### A crystal with a set Young's modulus, sought among crystals of three elements

We look among 9 crystals of three elements for one with a Young's modulus of 401.32 GPa, within 9.00 GPa. The candidates are calculated one after the other with PET-MAD-S 1.6, using UPET. Earlier calculations give the volume per atom for every candidate, as set out in the following table.

```
candidate                  volume per atom (Å³)
TiV2C3 (Immm)                               9.3
Ga2BiN3 (Cm)                               13.7
SrSnO3 (cubic perovskite)                  13.4
HfTaSi2 (Pmmm)                             16.5
ZrHf3Si4 (Pm)                              17.1
AlGa2N3 (P3m1)                             11.1
Al4N3F3 (C2)                                9.7
BaCuF3 (cubic perovskite)                  15.0
SiGe3Sn2 (Cm)                              26.3
```

Within crystals of three elements, earlier calculations suggest that a larger volume per atom usually comes with a lower Young's modulus. That tendency guides which candidate is tried next. For the first candidate, Al4N3F3, the Young's modulus comes out at 208.96 GPa. That is too low, so the next candidate is a crystal with a smaller volume per atom: TiV2C3, whose volume per atom is 9.3 Å³. It gives 402.31 GPa. The result fits the target, so this is the crystal in question. In all, two runs were made.